**The mean nearest-neighbour distance of C (diamond) as a function of biaxial strain in the (001) plane**

The aim is to find, by calculation with PBE in SIESTA, the biaxial strain in the (001) plane for which the mean nearest-neighbour distance of C (diamond) equals 1.579 Å within 0.002 Å. Calculations are available at 0, +1.2, +2.4 and +3.6 % and at no other settings.

The first run, at +3.6 %, gives 1.590 Å.
With the current result too high, the next step follows from the fact that stretching a crystal usually moves its atoms apart. That step is +1.2 %, and its value is 1.567 Å.
The linear estimate from the last two runs is about +2.5 %, and the nearest available setting, +2.4 %, yields 1.578 Å.
With this result inside the tolerance, the search stops here, having taken three runs.